We want the mean nearest-neighbour distance of LuAlO3 (P6_3/mmc) to come to 1.9187 Å, within 0.0009 Å, by changing the biaxial strain in the (10-10) plane. Calculations with r2SCAN in VASP show when it does. Keep in mind that runs can be done at -1.5, -1, -0.5 and 0 % and nowhere in between.

The first run, at 0 %, gives 1.9250 Å.
Because stretching a crystal usually moves its atoms apart, a value that is too high points to −1 %. That run gives 1.9133 Å.
Draw a straight line through the last two results: it hits the target near −0.54 %. The nearest setting we can use is −0.5 %, and it gives 1.9191 Å.
The result is within the tolerance, so no more runs are needed. The search took three runs.

Here are all the runs from this text, in the order they were carried out.

```
strain (%)	mean nearest-neighbour distance (Å)
0	1.9250
-1	1.9133
-0.5	1.9191
```